For CaTe (rock salt), the pressure is varied until the band gap is within 0.005 eV of 1.267 eV. The runs use PBEsol in GPAW 26.7.0. The available settings are limited to 0, 0.5, 1 and 1.5 GPa.

Starting at 0 GPa, the result is 1.372 eV.

The first run used the setting at one end of the range. Its value was too high. Only settings on one side are left, so 1 GPa is next. It gives 1.300 eV.

The last two runs define a straight line that meets the target at about 1.46 GPa. Running at the nearest available setting, 1.5 GPa, gives 1.266 eV.

This is within the tolerance, and the search ends here.